The task is to determine the biaxial strain in the (001) plane at which the mean nearest-neighbour distance of ScGaN2 (P4/mmm) reaches 2.15 Å, within 0.01 Å. This is addressed by calculations with PBE in ABINIT. Calculations are available only at the following settings: 0, +1.5, +3 and +4.5 %.

An initial run is made at 0 % and gives 2.20 Å. The opening run was placed at the end of the range and returned a value above the target. This leaves candidate settings on one side only. The run at +1.5 % follows and yields 2.19 Å.

As the last step was in the right direction but too small, the setting is advanced to +3 %. The result is 2.17 Å. The linear estimate based on the last two runs is approximately +4.5 %. The closest setting that can be used is +4.5 %, and it yields 2.15 Å. This meets the tolerance, and the search is complete after four runs.